## Selecting from crystals that contain arsenic by minimum direct gap

Among 12 crystals that contain arsenic, which one has a minimum direct gap of 1.281 eV (within 0.050 eV)? We compute candidates singly with PBEsol in GPAW 26.7.0. For each candidate, the table gives the formation energy known from earlier calculations.

```
candidate     structure  formation energy (eV/atom)
Li3As             Fm-3m                       −0.69
NbAsO4             Cmmm                       −1.93
Zn2Sn2AsP3           C2                       −0.18
NaLi2As         Heusler                       −0.59
Al8As7P            Pmm2                       −0.45
Tl3AsSe3            R3m                       −0.25
GaBAs2              R3m                        0.06
ZnSiSbAs     I2_12_12_1                       −0.03
Al3SbAsP           Imm2                       −0.33
In4AsP3              Cm                       −0.21
KCdAs            P4/nmm                       −0.42
Al2Ga5InAs8          Cm                       −0.31
```

We let earlier results guide the choice: for crystals that contain arsenic, the minimum direct gap is mostly smaller where the formation energy is higher.

1. First we compute ZnSiSbAs and find a minimum direct gap of 0.308 eV.
2. That is too low, so we take a crystal with a lower formation energy: NaLi2As, with −0.59 eV/atom. It gives 1.555 eV.
3. A straight line through the last two results places the target at a formation energy of about −0.47 eV/atom. Among the remaining candidates, Al8As7P comes nearest, with −0.45 eV/atom, and gives 1.312 eV.

That matches the target 1.281 eV within the tolerance, and the search stops at this crystal after three runs.